Among 16 crystals that contain oxygen, one with an effective hole mass of 0.537 mₑ within 0.100 mₑ is sought. Candidates are calculated one after the other with r2SCAN+D3(BJ) using VASP.

Previous calculations have established the band gap of each candidate. The table below presents these values.

| candidate | band gap (eV) |
|---|---|
| GeSnO3 (C2/m) | 0.841 |
| Ge2H2O3 (R-3) | 4.894 |
| Cd2SO4 (P2/c) | 2.050 |
| KBiO2 (R-3m) | 1.192 |
| K3NaSe2O6 (P-3) | 4.818 |
| CdH2O2 (P-3m1) | 2.245 |
| Bi2O3 (Fd-3m) | 2.954 |
| ZnSn3O4 (Pmm2) | 0.579 |
| CO2 (Pnma) | 7.264 |
| SiO2 (P4_2/mnm) | 6.622 |
| ZnSn5O6 (Pm) | 0.746 |
| Ag2C2SN2O (Pm) | 2.268 |
| Si2H2O3 (R-3) | 6.893 |
| MgSnO2 (P4/nmm) | 1.741 |
| ZnSn7O8 (Pmm2) | 0.839 |
| Li2TeO3 (Cmm2) | 2.801 |

Among crystals that contain oxygen, a larger band gap has generally been found to accompany a larger effective hole mass in earlier results. The selection of candidates is guided accordingly. The search begins with SiO2, for which the calculation gives 1.230 mₑ. This value is too high, so a crystal with a smaller band gap is considered next: Ge2H2O3, whose band gap is 4.894 eV. It gives 2.458 mₑ. The result for Ge2H2O3 moved away from the target, contrary to the rule of thumb, which shows that the band gap is not the only factor. Since the result exceeds the target, the next candidate is chosen with a smaller band gap. This is MgSnO2, with a band gap of 1.741 eV, and its calculation yields 0.690 mₑ. The straight line defined by the last two results reaches the target at a band gap of approximately 1.468 eV. The next calculation is therefore made for KBiO2, whose band gap of 1.192 eV is closest, and gives 2.056 mₑ. The value obtained for KBiO2 moved in the wrong direction, indicating that the band gap is not all that governs the result. To lower the result, a candidate with a smaller band gap is selected, namely ZnSn3O4 (0.579 eV). It yields 0.532 mₑ. This crystal is therefore the one that was sought, and the search ends after five runs.